Screening of crystals of space group I-42m by formation energy

A formation energy of -0.3317 eV/atom, within 0.0090 eV/atom, is the target of this search among 10 crystals of space group I-42m. For each candidate, the formation energy is obtained from a separate PBEsol calculation in SIESTA. Values of mean nearest-neighbour distance from earlier calculations are given for each candidate in the following table.

```
candidate   mean nearest-neighbour distance (Å)
In2CdGeP4                                 2.434
Ga2CdSnAs4                                2.521
In2CdGeSb4                                2.737
GaAg2BiS4                                 2.414
CdAu2SiS4                                 2.295
Ga2CdSiAs4                                2.428
Ga2CdGeAs4                                2.482
HfAu4S4                                   2.485
Ga2CdPbAs4                                2.535
KLaHf2O6                                  2.178
```

In earlier results for crystals of space group I-42m, the formation energy is mostly higher when the mean nearest-neighbour distance is larger. The selection of candidates is based on this. The calculation of Ga2CdSnAs4 is carried out first and gives -0.1875 eV/atom. This result is above the target, so a crystal with a smaller mean nearest-neighbour distance is taken next: HfAu4S4, whose mean nearest-neighbour distance is 2.485 Å. It gives -0.2553 eV/atom. A linear estimate from the last two results places the target near a mean nearest-neighbour distance of 2.444 Å. The closest remaining candidate is In2CdGeP4, at 2.434 Å, which yields -0.1307 eV/atom. The result for In2CdGeP4 moved away from the target, contrary to the rule of thumb, which shows that the mean nearest-neighbour distance is not the only factor. The search is continued. A smaller mean nearest-neighbour distance is sought in the next candidate because the last result lies above the target. This leads to GaAg2BiS4, with 2.414 Å, which gives -0.3322 eV/atom. The target is thereby met within the tolerance, and this crystal is taken as the one looked for.